The task is to find the strain along [100] under uniaxial stress that brings the mean nearest-neighbour distance of Si3Ge (C2/m) to 2.3876 Å within 0.0007 Å. I use PBE in VASP for each run. Runs are only possible at -1.5, -0.75, 0, +0.75 and +1.5 %.

At 0 % I obtain 2.3815 Å.

The result is too low. I know that stretching a crystal usually moves its atoms apart, so the next setting is +0.75 %. It gives 2.3860 Å.

The result improved but is not there yet, so I continue in the same direction to +1.5 %, finding 2.3893 Å.

The target of 2.3876 Å lies between the results for +0.75 % and +1.5 %, which are neighbouring settings, but neither result is within the tolerance. The closest is +0.75 %, with 2.3860 Å. A straight line between the two results reaches the target at about +1.11 %.